Selecting from films that contain mercury by band gap

The task is to find, among 14 films that contain mercury, the one with a band gap of 2.08 eV within 0.08 eV. Calculations with PBEsol in VASP treat the candidates one by one.

The table below lists the mean nearest-neighbour distance for each candidate, taken from earlier calculations.

```
candidate	crystal structure	film	mean nearest-neighbour distance (Å)
HgS(110)	zinc blende	10.4 Å	2.4993
YHg(110)	CsCl type	7.8 Å	3.1376
MgBeHgS3(11-20)	P3m1	5.8 Å	2.2344
TaHgS2(11-20)	R-3m	8.3 Å	2.4869
HgPtSn(110)	half-Heusler	4.5 Å	2.7250
ZnHgSe2(11-20)	P3m1	4.1 Å	2.4211
Al4NiHg(11-20)	R-3m	6.2 Å	2.4428
Mg3Hg2SeS4(11-20)	R3m	4.1 Å	2.4125
MgHg4S5(100)	I-4m2	6.2 Å	2.4699
BaHg(110)	CsCl type	8.7 Å	3.4585
Mg3HgTe2S2(11-20)	P3m1	10.8 Å	2.5156
Mg2HgTe2Se(100)	Imm2	6.7 Å	2.6690
RbHg2(100)	Imma	8.0 Å	3.2365
K4HgP2(11-20)	R-3m	14.0 Å	2.8430
```

The search relies on a trend from earlier results for films that contain mercury: where the mean nearest-neighbour distance is larger, the band gap is mostly smaller.

A calculation for RbHg2(100), the first candidate, gives a band gap of 0.00 eV.

The result falls short of the target. The search moves to a smaller mean nearest-neighbour distance and takes Mg3Hg2SeS4(11-20) (2.4125 Å), which gives 2.06 eV.

This crystal meets the target of 2.08 eV, so no further candidate follows.